For Ge2Sb2Te3Se2 (Cm), the volume per atom is to be brought to 31.127 Å³, within 0.020 Å³, by choice of strain along [100] under uniaxial stress. Each run is a calculation with PET-OMat-S in UPET 0.3.1. Runs can be carried out at 0, +0.5, +1 and +1.5 % and at no other setting.

At 0 %, the first run yields 30.786 Å³. With the value too low, the next setting is chosen on the side indicated by physics: stretching a crystal usually gives it more volume. This gives +0.5 %, with the result 30.895 Å³. A line through the last two points meets the target at about +1.56 %. The run at +1.5 %, the nearest setting, yields 31.123 Å³. This meets the target 31.127 Å³ within the tolerance. The search ends, having taken three runs.